Search among crystals that contain gallium for a specified mean nearest-neighbour distance

A mean nearest-neighbour distance of 2.742 Å, to within 0.040 Å, is sought among 14 crystals that contain gallium. One candidate at a time is calculated with PET-OMAD-S in UPET 0.3.1. The following table gives the mean atomic mass, already known, for every candidate.

```
candidate           mean atomic mass (u)
Ga3InSb4 (R3m)                    101.38
ZrGa3 (Cu3Au type)                 75.10
GaInB2N4 (P3m1)                    32.77
Al7GaAs8 (C2/m)                    53.62
LuGaO3 (P6_3/mmc)                  58.54
Sr6GaP5 (P6_3/mcm)                 62.53
Ga2AuBi3 (P6/mmm)                 160.56
Ga2CoRu (P4/mmm)                   74.86
Al3Ga3InN7 (Cm)                    35.93
Sc2GaCu3O6 (C2/m)                  37.19
AlGa3InSb5 (R3m)                   95.98
BaZnGaPt (R3m)                    116.88
GaIn2As2P (P3m1)                   80.03
GaInAs2 (Cm)                       83.60
```

The choice is guided by earlier results for crystals that contain gallium, in which the mean nearest-neighbour distance is mostly larger where the mean atomic mass is higher.

1. The first crystal calculated is Ga3InSb4, with a mean nearest-neighbour distance of 2.665 Å.
2. Too low a value calls for a higher mean atomic mass, and BaZnGaPt, with 116.88 u, is calculated next, yielding 2.738 Å.

The crystal looked for is thus identified, its result matching the target of 2.742 Å.